In this exercise, the biaxial strain in the (001) plane is varied until the mean nearest-neighbour distance of WMo3Te8 (Pm) lies within 0.001 Å of 2.730 Å. The mean nearest-neighbour distance is calculated with PBE+D3(BJ) in VASP. Runs can only be set up at the following settings: -2, -1, 0, +1 and +2 %.

We start at 0 % and obtain 2.734 Å. So far the result is too high, and it is known that stretching a crystal usually moves its atoms apart. The search therefore continues with -2 % and obtains 2.728 Å. From a linear estimate based on the last two runs, the target lies near -1.3 %. The closest setting we can use is -1 %, giving 2.731 Å. That is close enough to 2.730 Å to lie within the tolerance, so the search stops after three runs.